## Screening of crystals of space group P3m1 for a target lattice parameter a

Which of 8 crystals of space group P3m1 has a lattice parameter a of 4.302 Å, within 0.020 Å? Candidates are calculated one after another with PBEsol+D3(BJ), run in SIESTA.

Each candidate's mean atomic mass is known from the start. The values are as follows.

| candidate | mean atomic mass (u) |
|---|---|
| AlIn2Sb3 | 103.7 |
| Cd2HgSe3 | 110.4 |
| MgZnSe2 | 61.9 |
| MgCdSe2 | 73.7 |
| MgZnO2 | 30.4 |
| Cd2HgTe3 | 134.7 |
| Zn2CdHgS4 | 71.5 |
| Ga3As2P | 65.0 |

Among crystals of space group P3m1, a higher mean atomic mass has mostly gone with a larger lattice parameter a in earlier results. The choice is guided by this. A first calculation, for MgZnO2, gives 3.279 Å. Below target, so the next candidate has a higher mean atomic mass: Cd2HgTe3 at 134.7 u, giving 4.520 Å. A straight line through the last two points meets the target at a mean atomic mass of about 116.4 u. Cd2HgSe3 is taken as nearest, at 110.4 u, and gives 4.270 Å. The search is closed with no result. The results and the guiding rule place the mean atomic mass of the wanted crystal between 110.4 u and 134.7 u. None of the candidates not yet tried has a mean atomic mass in that range. The closest was Cd2HgSe3, with 4.270 Å.